The strain along [0001] under uniaxial stress is sought at which B2O3 (P3_121) has a minimum direct gap of 8.813 eV, with a tolerance of 0.005 eV. Calculations with HSE06@PBE in GPAW 26.7.0 decide the question. Crystal structures were relaxed beforehand with r2SCAN. The set of permitted settings is restricted to -3, -1.5, 0, +1.5 and +3 %.

A first calculation at 0 % returns 8.789 eV. The value is below the target. To find which way the setting must move, a second run is made at +1.5 %, which gives 8.761 eV.

From the last two runs a linear estimate gives about −1.3 %, so the next run is at −1.5 %, the nearest setting to it. It returns 8.812 eV. With this result the target of 8.813 eV is reached within the tolerance, and the search stops.